Which biaxial strain in the (110) plane puts the maximum atomic spin moment of CrWO4 (P-42_1m) at 2.104 μB, allowing 0.020 μB either way? Runs with r2SCAN in VASP 6.6.1 provide the answer. A separate method, PBEsol, was used to relax the structures first. Runs were possible at a fixed set of values, namely -1.5, 0, +1.5 and +3 %.

A first run at 0 % returns 2.142 μB. Too high, then. One point alone does not reveal the direction, so the next run is at +3 %. It returns 2.409 μB. The value got worse, not better. We turn around and run at -1.5 %. It gives 2.037 μB. No setting hits the target. The results for -1.5 % and 0 %, two neighbouring settings, bracket 2.104 μB. Both miss by more than the tolerance. The nearest is 0 %, which gives 2.142 μB. Drawing a straight line between the two results puts the target at roughly -0.5 %.

The table below lists every run described above, in the order in which it was made.

```
strain (%)  max. spin moment of an atom (μB)
0                                      2.142
3                                      2.409
-1.5                                   2.037
```